### Selecting crystals of three elements by density

Target: a density of 9.251 g/cm³ (within 0.300 g/cm³) among 14 crystals of three elements. Candidates are calculated one at a time with SevenNet-0 using SevenNet.

For every candidate the mean atomic mass is available beforehand:

| candidate | mean atomic mass (u) |
|---|---|
| Cd2HgS3 (Imm2) | 86.93 |
| MnNi6Pt (Fm-3m) | 75.27 |
| ZrSiO4 (I4_1/amd) | 30.55 |
| ZrMoN2 (Pmm2) | 53.80 |
| LaLuO3 (P-3m1) | 72.38 |
| ZnHg2S3 (P3m1) | 93.79 |
| HfSi4C5 (I-4) | 35.09 |
| FeRuO3 (R3m) | 40.98 |
| Cu5Au5Sn2 (P2_1) | 128.33 |
| TiCrC (P3m1) | 37.29 |
| Zr4NbN5 (Immm) | 52.78 |
| Sr2CaO3 (P-3m1) | 43.89 |
| HfTa2Si6 (C222) | 78.77 |
| CaAgAs (P-62m) | 74.29 |

The candidates are crystals of three elements. Earlier results for crystals of three elements indicate that a higher mean atomic mass mostly comes with a higher density, and this guides which candidate is tried.

1. CaAgAs comes first and gives 5.620 g/cm³.
2. The next candidate, Cu5Au5Sn2, has a higher mean atomic mass of 128.33 u and gives 12.964 g/cm³.
3. The last two results, joined by a straight line, point to a mean atomic mass of about 101.01 u. Of the remaining crystals, ZnHg2S3 (93.79 u) is nearest, with 6.308 g/cm³.

Search ended without a match. The results so far and the search rule place the wanted crystal at a mean atomic mass between 93.79 u and 128.33 u, but none of the untried candidates falls in that range. The closest result was that of ZnHg2S3, at 6.308 g/cm³.